Ti2TaNi2PdGe3 (Amm2): biaxial strain in the (001) plane for a specified density

For Ti2TaNi2PdGe3 (Amm2), the biaxial strain in the (001) plane giving a density of 8.898 g/cm³, within 0.010 g/cm³, is located through SevenNet-l3i5 calculations in SevenNet. The answer must come from runs at -1.5, -0.75, 0, +0.75 and +1.5 %, since these are the only settings that can be computed.

Starting at 0 % gives 9.042 g/cm³. Stretching a crystal usually lowers its density. As the value is too high, +0.75 % is the next setting to try. It gives 8.972 g/cm³. A straight line through the last two runs reaches the target near +1.54 %. The nearest available setting, +1.5 %, gives 8.901 g/cm³. This is close enough to 8.898 g/cm³. The search is complete.